Objective: find the share of Cl replaced by Br at which the lattice parameter c of TiCl4 (P2/c) reaches 6.0732 Å, within 0.0090 Å. Method: PBE+D3(BJ) calculations in VASP. The accessible settings are limited to 0, 37.5, 50, 75 and 100 %.

Run 1 at 75 %: 6.0968 Å. This is above the target. One run does not show which direction to go, so a second run is made at 37.5 %. It gives 6.0185 Å. Between 37.5 % and 75 % the result crosses the target. The run at 50 % gives 6.0750 Å. The result meets the target of 6.0732 Å within tolerance. The search ends after three runs. Interpolated between runs, the value would be exactly 6.0732 Å at roughly 49.6 %.